Among 10 crystals that contain lithium, we are looking for a bulk modulus of 42.11 GPa, within 1.00 GPa, calculating one candidate after another with PBE+D3(BJ) in the unnamed plane-wave code.

Earlier calculations already give the mean nearest-neighbour distance of each candidate, listed below.

```json
[
  {"candidate": "Li3AgAuH5", "structure": "Imm2", "mean nearest-neighbour distance (Å)": 1.826},
  {"candidate": "LiHO", "structure": "P4/nmm", "mean nearest-neighbour distance (Å)": 1.294},
  {"candidate": "LiAsI4", "structure": "C2/m", "mean nearest-neighbour distance (Å)": 2.876},
  {"candidate": "LiAsBr4", "structure": "C2/m", "mean nearest-neighbour distance (Å)": 2.658},
  {"candidate": "Li3AlGa2S6", "structure": "C2", "mean nearest-neighbour distance (Å)": 2.326},
  {"candidate": "LiTi3S6", "structure": "P-3m1", "mean nearest-neighbour distance (Å)": 2.422},
  {"candidate": "LiHO", "structure": "R3m", "mean nearest-neighbour distance (Å)": 1.299},
  {"candidate": "LiAsF4", "structure": "C2/m", "mean nearest-neighbour distance (Å)": 2.058},
  {"candidate": "NaLiNb2Br12", "structure": "Pc", "mean nearest-neighbour distance (Å)": 2.551},
  {"candidate": "Li3Al2GaS6", "structure": "C2", "mean nearest-neighbour distance (Å)": 2.317}
]
```

Previous calculations on crystals that contain lithium show a pattern: where the mean nearest-neighbour distance is larger, the bulk modulus is mostly lower. This steers our choice. The first candidate is Li3Al2GaS6, and it gives 28.76 GPa. To bring the value up to the target, we chose a crystal with a smaller mean nearest-neighbour distance, namely Li3AgAuH5 at 1.826 Å. The result is 41.51 GPa. So this is the crystal we were looking for, and the search ends after two runs.